## Searching over the biaxial strain in the (0001) plane for a target density in InAgAu3 (P3m1)

Using GPAW 26.7.0 with PBE+D3, we search for the biaxial strain in the (0001) plane at which the density of InAgAu3 (P3m1) equals 13.122 g/cm³ within 0.020 g/cm³. Calculations are possible at -1, 0, +1 and +2 %, but not at any setting in between.

At +2 %, the first calculation gives 12.982 g/cm³. The current value is too low, and stretching a crystal usually lowers its density. This points towards 0 %, where the result is 13.254 g/cm³. From a straight line through the two most recent points, the target lies near +1.0 %. At +1 %, the nearest available setting, the result is 13.126 g/cm³. The target of 13.122 g/cm³ is met within the tolerance, and the search ends here.